The task was to find a crystal with a minimum direct gap of 3.991 eV, within 0.100 eV, among 14 crystals of space group I4/m. Calculations used PBEsol in CP2K 2026.2, one crystal after another.

Earlier work had computed the volume per atom for all candidates. The values follow.

```
candidate  volume per atom (Å³)
Ga2Te5                    31.05
Ca2TaGaO6                 11.56
Sr2ZrHfO6                 13.71
Ca2TaBiO6                 14.13
Sr2PtTeO6                 13.81
ZrHfPb2O6                 14.07
Ca2ZrHfO6                 12.96
Ba2ZrPbO6                 15.53
Sr2ZrTiO6                 12.86
Mg2ZrHfO6                 12.32
Ca2ZnMoO6                 11.71
Ca2TaAlO6                 11.09
Sr2TaGaO6                 12.28
Sr2NbSbO6                 14.42
```

Earlier results for crystals of space group I4/m showed a pattern. Those with a larger volume per atom mostly had a smaller minimum direct gap. This guided the choice.

Ba2ZrPbO6 was calculated first. The minimum direct gap was 1.889 eV. Too low. The next candidate needed a smaller volume per atom. Ca2TaAlO6 had 11.09 Å³ and gave 4.133 eV. Fitting a straight line to the last two results gave a volume per atom of about 11.37 Å³. The next run was on Ca2TaGaO6, with 11.56 Å³. The value was 4.353 eV. Against the rule of thumb, Ca2TaGaO6 took us further from the target. Clearly volume per atom was not the only factor. The search continued. Since the result is too high, a larger volume per atom is required. The candidate Ca2ZrHfO6 (12.96 Å³) gives 3.943 eV. The crystal matched the target. We stopped here.